**A screen of crystals that contain aluminium by Debye temperature**

The question here is which of 14 crystals that contain aluminium reaches a Debye temperature of 231 K, within 10 K. Candidates are calculated one after the other with SevenNet-l3i5, using SevenNet.

Below, the candidates are listed with their mean atomic mass, which did not need to be calculated for the search.

| candidate | structure | mean atomic mass (u) |
|---|---|---|
| CrAlMo | I4mm | 58.31 |
| MgSc3ZnAlO8 | R3m | 27.11 |
| Nb5Al2C3 | R-3m | 55.45 |
| Al5GaSb3As3 | Pm | 66.22 |
| Al2Mo | Cmmm | 49.97 |
| TaNb5Al4Mo6 | C2 | 83.07 |
| Al3Ga3As5P | Cm | 57.97 |
| Al4NiRh2Ir | Pmm2 | 70.58 |
| MnAlSn | P4/nmm | 66.88 |
| Zr10AlIn6Sn | P-31m | 97.05 |
| Ta2Al3Rh | P6_3/mmc | 90.96 |
| Al5NiCu | Cm | 36.74 |
| Y6Al2C | Fm-3m | 66.60 |
| Lu6AlGaO12 | R-3 | 66.93 |

Among crystals that contain aluminium, earlier results suggest that the Debye temperature mostly falls as the mean atomic mass rises. The search uses this to choose the next candidate.

The search begins with Lu6AlGaO12, which gives 409 K.

To bring the result down, the search picks a crystal with a higher mean atomic mass: Ta2Al3Rh (90.96 u). It gives 331 K.

The last result is too high, so a crystal with a higher mean atomic mass is next: Zr10AlIn6Sn, whose mean atomic mass is 97.05 u. It gives 231 K.

With this result the search is complete. It took three runs in total.